So here's the problem: of 8 crystals of space group Cmcm that contain tin, which one has a longitudinal speed of sound of 3.6 km/s, to within 0.1 km/s? We'll compute the longitudinal speed of sound one candidate at a time, with PBEsol in VASP.

We start with the mean atomic mass, which is known for all of them.

```
candidate  mean atomic mass (u)
SnSbClO2                  61.58
Li4SnO4                   23.39
Sn                       118.71
Si3Sn                     50.74
SrSn                     103.16
BaSn                     128.02
CaSn                      79.39
Na2SnO3                   35.45
```

For crystals of space group Cmcm that contain tin, the mean atomic mass and the longitudinal speed of sound have mostly moved in opposite directions in earlier results: a higher mean atomic mass, a lower longitudinal speed of sound. That tells us where to look next.

First we calculate CaSn. The result is 4.1 km/s. The value is above the target, so we move to SrSn, with its higher mean atomic mass of 103.16 u. It gives 3.6 km/s. This result falls within the tolerance, which makes this crystal the one being looked for.